For MoS2 (P6_3/mmc), we search for the biaxial strain in the (0001) plane that yields a strain normal to the plane of -0.31 % within 0.07 %, running PBE+D3(BJ) calculations in GPAW. We restrict the runs to -2, -1, +1 and +2 %, and no intermediate settings are computed.

The search starts at +2 %, where the result is -0.67 %. The value so far is too low. Since a crystal that is stretched in a plane usually gets thinner across it, the search moves to +1 %, which gives -0.33 %. The value now falls within the tolerance, which ends the search after two runs.